At which share of P replaced by Te does the lattice parameter c of Na3AlP2 (Ibam) reach 5.961 Å, within 0.005 Å? We answer this with PET-OMat-S+D3(BJ) calculations in UPET. The calculations can be run at 0, 6.25, 12.5 and 25 % and at no other settings.

The search begins at 25 %, with a result of 6.124 Å.

12.5 % is tried next and gives 5.981 Å. It was the only direction left, because the first run used an extreme setting and its value was too high.

The change was in the right direction but too small. A run at 6.25 % yields 5.961 Å.

This is within the tolerance, so the search ends.